## Finding the share of Sn replaced by Pb at which Si4Ge3Sn4C5 (Pm) reaches a target volume per atom

The task is to find the share of Sn replaced by Pb at which Si4Ge3Sn4C5 (Pm) has a volume per atom of 18.0 Å³, to within 0.1 Å³. Calculations with MACE-MPA-0, performed in MACE, provide the answer. Each run must use one of the following settings: 0, 25, 50, 75 and 100 %.

We begin at 100 % and obtain 18.4 Å³.

An initial value above the target, obtained at the limit of the range, left settings on only one side to try. Next was 75 %: 18.0 Å³. This result lies within the tolerance of the target, and the search ends here.